# Screening crystals that contain indium by Debye temperature

The task: find, among 14 crystals that contain indium, a crystal whose Debye temperature equals 330 K to within 10 K. PET-OMAD-S+D3(BJ) calculations in UPET handle one candidate at a time. For each candidate, the mean atomic mass is already known:

| candidate | mean atomic mass (u) |
|---|---|
| GaInSb2 (P-4m2) | 107 |
| Y2Al2In3N7 (R3m) | 48 |
| Al2InSb2As (I-4m2) | 81 |
| Ga2In3AsP4 (Imm2) | 68 |
| GaIn2AsN2 (Imm2) | 67 |
| AlGaInAs3 (Cm) | 73 |
| AlGaInP3 (Imm2) | 51 |
| ZnIn2Se4 (Aem2) | 87 |
| Sc3Al3In2N8 (Cm) | 35 |
| Ga3In2P5 (R3m) | 59 |
| NaLi3VInO6 (P1) | 25 |
| Ga2In3As5 (Imm2) | 86 |
| InN (wurtzite) | 64 |
| AlIn4As5 (R3m) | 86 |

Earlier results on crystals that contain indium guide the search. In that group, crystals whose mean atomic mass is higher mostly have a lower Debye temperature.

The first candidate is NaLi3VInO6, and its Debye temperature comes out as 395 K. Since the value is too high, we choose Sc3Al3In2N8, with a higher mean atomic mass of 35 u, and obtain 655 K. With Sc3Al3In2N8, the value moves the wrong way, which shows that the mean atomic mass is not the only factor. We keep searching. Since the value is too high, we choose ZnIn2Se4, with a higher mean atomic mass of 87 u, and obtain 218 K. A straight line through the last two results places the target at a mean atomic mass of about 74 u. Among the remaining candidates, AlGaInAs3 comes nearest, with 73 u, and gives 284 K. A linear estimate from the last two results suggests a mean atomic mass of roughly 63 u. The closest remaining candidate is InN (64 u), which yields 354 K. Fitting a straight line to the last two results places the target at a mean atomic mass of about 67 u. GaIn2AsN2, at 67 u, is the closest of those left, and its result is 333 K. The search ends with GaIn2AsN2, which gives 333 K and meets the target of 330 K.